Finding a suitable bulk modulus among crystals that contain oxygen

One by one, 11 crystals that contain oxygen are calculated with MACE-MPA-0+D3(BJ) in MACE, with the goal of finding a bulk modulus of 202 GPa within 6 GPa.

As a starting point, the following table gives the formation energy of each candidate, taken from earlier calculations.

| candidate | structure | formation energy (eV/atom) |
|---|---|---|
| Li2SnS2O | P1 | -1.2990 |
| Mg4ZnO5 | I4/mmm | -2.6748 |
| ScAlIn2O6 | R3 | -2.6054 |
| Sc4Al2GaInO12 | R3 | -3.1389 |
| CaZrO3 | cubic perovskite | -3.2943 |
| KLiTa2O6 | Cmmm | -2.8157 |
| ZnAlInO4 | Imma | -2.2131 |
| LiBrO3 | R3m | -0.7917 |
| Mg4ZrGeO8 | I-4 | -2.7451 |
| YAl3O6 | R-3 | -3.3328 |
| ScAlO3 | P6_3/mmc | -3.4992 |

Among crystals that contain oxygen, a higher formation energy has mostly gone together with a lower bulk modulus in earlier results, and the search makes use of this.

1. A first calculation on YAl3O6 yields 172 GPa.
2. As the value is too low, the next candidate should have a lower formation energy. For ScAlO3, with -3.4992 eV/atom, the calculation gives 199 GPa.

That crystal meets the target within the tolerance, so the search concludes here, having taken two runs.